For Ni3C (R-3c), we look for the share of Ni replaced by Pd that gives a density of states near the Fermi level of 0.419 states/eV per atom, accepting a deviation of 0.010 states/eV per atom. The runs are done with the unnamed plane-wave code at the PBEsol level. The runs can only be carried out at the following settings: 0, 16.7, 50, 83.3 and 100 %.

Run 1 is made at 50 %. Result: 0.517 states/eV per atom. This is too high, and one point alone does not tell us which way to move. The second run, at 83.3 %, gives 0.447 states/eV per atom. A straight line through the last two runs reaches the target at about 97 %. The nearest available setting is 100 %, which gives 0.415 states/eV per atom. The result is within the tolerance, which completes the search. In total we made three runs.